For AgO (P4_2/mmc), the biaxial strain in the (001) plane is sought that gives a mean nearest-neighbour distance of 2.1137 Å to within 0.0005 Å. Each setting is evaluated with PBEsol in VASP. Calculations are available only at -1.6, -0.8, 0, +0.8 and +1.6 %, so the question can be answered only for these settings.

The first run, at −1.6 %, gives 2.1120 Å. Given that stretching a crystal usually moves its atoms apart, and that the present value is too low, the setting −0.8 % follows. Its result is 2.1139 Å. Since the target of 2.1137 Å is met within the tolerance, the search stops here. Between the runs, interpolation gives about −0.884 % as the setting for exactly 2.1137 Å.